Selection from films that contain germanium by work function

The aim is to find, among 12 films that contain germanium, one with a work function of 4.226 eV, within 0.030 eV. Candidates are calculated one by one with PBE in CP2K. Previously calculated mean nearest-neighbour distance for each candidate:

| candidate | crystal structure | film | mean nearest-neighbour distance (Å) |
|---|---|---|---|
| PdPtGe2(100) | Pmn2_1 | 9.1 Å | 2.5032 |
| Ni3Pd5Pt2Ge10(100) | – | 9 Å, Pt at the surface | 2.4744 |
| TiGe2(010) | Fddd | 13.0 Å | 2.6349 |
| WGe2(110) | I4/mmm | 7.0 Å | 2.5970 |
| NiPdGe2(100) | – | 9 Å, Ni at the surface | 2.4276 |
| WSiGe(100) | I4mm | 6.5 Å | 2.5935 |
| Pt4Si3Ge3Sn2(010) | – | 8 Å, Pt at the surface | 2.4661 |
| LuTi2Ge2Sb(100) | – | 7 Å, Lu at the surface | 2.6830 |
| Hf2Si3Ge(100) | C2 | 6.6 Å | 2.6400 |
| MoGe2(001) | Pnma | 8.5 Å | 2.6037 |
| Ti2WSi3Ge3(100) | – | 8 Å, Ge at the surface | 2.5860 |
| CoPtSiGe(001) | P2_1 | 11.0 Å | 2.3797 |

Earlier results for films that contain germanium show that those with a larger mean nearest-neighbour distance mostly have a smaller work function. This guides the choice.

For WSiGe(100), the first candidate, the work function comes out as 4.777 eV.

The value is above the target, so LuTi2Ge2Sb(100) comes next. Its mean nearest-neighbour distance, 2.6830 Å, is larger, and its result is 3.289 eV.

A linear estimate from the last two results gives a mean nearest-neighbour distance of about 2.6266 Å. The closest remaining candidate is TiGe2(010) (2.6349 Å), which yields 4.587 eV.

From the last two points, a linear estimate points to a mean nearest-neighbour distance of roughly 2.6483 Å. Hf2Si3Ge(100), with 2.6400 Å, is the nearest candidate left. Its result is 4.231 eV.

This crystal meets the criterion, so no further candidates are checked.